Finding the pressure that brings WMo3Te3Se5 (P3m1) to a chosen density

To find where the density of WMo3Te3Se5 (P3m1) comes to 8.337 g/cm³, within 0.050 g/cm³, we vary the pressure and calculate each setting with rev-vdW-DF2 in VASP 6.6.1. Only the settings 0, 2, 4 and 8 GPa are available for calculation.

Starting at 0 GPa, we get 7.783 g/cm³. The current value is too low. It is known that pressure raises the density, so the search shifts to 2 GPa and finds 8.109 g/cm³. A linear estimate places the target around 3.4 GPa. We take the nearest setting, 4 GPa, and obtain 8.355 g/cm³. That meets the target of 8.337 g/cm³ within the tolerance, so no further runs are needed.